We want the pressure at which La2ScAlO6 (P4/mmm) has a density of 6.19 g/cm³. A deviation of up to 0.01 g/cm³ is acceptable. The calculations use r2SCAN in VASP. Only the settings 0, 2.5, 5 and 7.5 GPa are available for the calculations.

The first run is at 0 GPa. It gives 6.11 g/cm³.

We have a value that is too low. It is known that pressure raises the density. That points the search toward 5 GPa. With 5 GPa we obtain 6.27 g/cm³.

A straight line through the last two runs reaches the target at about 2.5 GPa. The nearest available setting is 2.5 GPa. It gives 6.19 g/cm³.

That is close enough to 6.19 g/cm³. No further run is needed.